The question for Sr3GaN3 (P6_3/m) is at which thickness of a film with (0001) faces its minimum direct gap reaches 0.782 eV, within 0.006 eV. We answer it with PBEsol calculations in Quantum ESPRESSO 7.5. The choice is restricted to the settings we can actually run, which are 5.4, 8.1, 10.7 and 13.4 Å.

The first run, at 13.4 Å, gives 0.765 eV.

Too low at the very first setting, which was already at the edge of the range. So the search can only continue on one side, and 10.7 Å is the next stop. It returns 0.781 eV. Done. At 10.7 Å the result is 0.781 eV, close enough to 0.782 eV, and it took two runs.